A formation energy of −1.6881 eV/atom, within 0.0800 eV/atom, is to be found among 10 crystals of 5 elements. Calculations with PBE in CP2K 2026.2 are carried out for one candidate at a time. The following table gives the mean atomic mass of the candidates, which is available before any calculation is made.

```
candidate,structure,mean atomic mass (u)
SrMnFeSbO6,R3,41.6
ZrHf3SiCN2,Pm,86.9
Ti6WMoC2N2,C2,51.6
Sr2MgNb2PbO9,P-3m1,49.1
TaNbW2S2O6,Cm,66.8
TiTa2WC2N2,P3m1,80.7
ZnCdGeSnO6,R3,46.5
CoNiPt6Si4Ge4,Cm,105.7
K2ZrAlBO6,R3m,27.6
Zr2Hf2Nb2C3N3,Pm,66.9
```

Among crystals of 5 elements, earlier results indicate that the formation energy is mostly higher where the mean atomic mass is higher. The candidates are selected with this in mind. The first candidate is ZnCdGeSnO6, for which a formation energy of −1.3740 eV/atom is obtained. To lower the result, a crystal with a lower mean atomic mass is required, and SrMnFeSbO6, with 41.6 u, is selected. It gives −1.7264 eV/atom. The result lies within the tolerance of the target, so this is the crystal that was looked for, and the search is concluded after two runs.